Among 12 crystals of space group Cm that contain phosphorus, we look for a Young's modulus of 73 GPa, allowing 3 GPa. Candidates are calculated one after another with PET-OMat-S+D3(BJ) in UPET.

We start from the formation energy of the candidates, as found in earlier calculations.

| candidate | formation energy (eV/atom) |
|---|---|
| AlGaIn4As3P3 | −0.23 |
| AlGa4AsP4 | −0.41 |
| AsPTeSe2 | −0.02 |
| AlGaInP3 | −0.37 |
| As4P3I3 | −0.06 |
| In3AsP2 | −0.17 |
| GaIn4P5 | −0.22 |
| TaNb2P3 | −1.04 |
| SiGe5P6 | −0.03 |
| Al2AsP | −0.49 |
| GaIn4AsP4 | −0.21 |
| Al4In8SbAsP10 | −0.27 |

For crystals of space group Cm that contain phosphorus, earlier results suggest that the Young's modulus is mostly lower where the formation energy is higher, and the search follows this trend.

The first candidate is TaNb2P3, with a Young's modulus of 299 GPa. The result is above the target. Next is As4P3I3, with a higher formation energy of −0.06 eV/atom, giving 37 GPa. Since the value falls short, we try GaIn4AsP4, whose formation energy is lower at −0.21 eV/atom. It gives 83 GPa. A linear estimate from the last two points suggests a formation energy near −0.18 eV/atom. Of those left, In3AsP2, at −0.17 eV/atom, comes closest and yields 75 GPa. With this result the crystal meets the target of 73 GPa, and we stop after four runs.